**Screening crystals of four elements for a given effective electron mass**

The question is which of 11 crystals of four elements has an effective electron mass of 0.093 mₑ, within 0.010 mₑ. The effective electron mass was calculated for one candidate at a time, with HLE17 in VASP. The crystal structures had been relaxed with PBEsol before these calculations. The band gap of each candidate is known from earlier calculations and is listed below.

| candidate | structure | band gap (eV) |
|---|---|---|
| Zn3CdSe2S2 | Cmm2 | 2.338 |
| MgZn3Se2S2 | Cmm2 | 2.897 |
| MgZn2BeTe4 | P3m1 | 2.416 |
| Zn3SnSe2S2 | Cmm2 | 1.246 |
| ZnAlSbSe | R3m | 0.900 |
| AlCdSbSe | R3m | 1.216 |
| Zn3PbSe2S2 | Cmm2 | 1.665 |
| AlHgSbSe | R3m | 0.458 |
| MgBeHg2Te4 | P3m1 | 0.757 |
| La2MnCdO6 | R-3 | 1.945 |
| MgBeCd2Te4 | P3m1 | 1.987 |

For crystals of four elements, previous results indicate that the band gap and the effective electron mass tend to rise together: where the band gap is larger, the effective electron mass is mostly larger as well. This informs the order of candidates.

For the first candidate, La2MnCdO6, the effective electron mass comes out as 1.933 mₑ.

Since the result is above the target, I chose a crystal with a smaller band gap, namely AlHgSbSe (0.458 eV), which gave 0.069 mₑ.

A linear estimate from the last two results points to a band gap near 0.477 eV. The closest remaining candidate is MgBeHg2Te4, at 0.757 eV, which gives 0.098 mₑ.

With this result, the crystal sought has been found, after three runs.